At what biaxial strain in the (001) plane does Sr3ZrTi2O9 (P4/mmm) reach a volume per atom of 13.633 Å³, within 0.020 Å³? Calculations with MACE-MPA-0 in MACE can answer that, as follows. The set of settings is fixed at 0, +0.8, +1.6 and +2.4 %, and runs outside that set are not possible.

The first run, at 0 %, gives 13.156 Å³.

Here it helps to recall that stretching a crystal usually gives it more volume. The value is currently too low, so the next run uses +0.8 % and gives 13.309 Å³.

A linear estimate based on the last two runs suggests +2.49 %. The closest setting is +2.4 %, and the calculation there gives 13.623 Å³.

This result is close enough to 13.633 Å³, and the search ends after three runs.